The question addressed here is what pressure gives AlAs (zinc blende) a maximum zone-centre phonon frequency without LO shift of 370.5 cm⁻¹, to within 0.8 cm⁻¹. Each step is a calculation with LDA, carried out in Quantum ESPRESSO 7.5. The available settings are limited to 0, 1, 2 and 3 GPa.

Run 1 is at 0 GPa and gives 360.0 cm⁻¹. An undershoot at the very first run, which used the outermost setting, leaves a single direction open. Moving one step in that direction, to 2 GPa, gives 370.7 cm⁻¹. The value is accepted, being within the tolerance, and the search ends. For exactly 370.5 cm⁻¹, interpolation between runs gives a setting of about 1.96 GPa.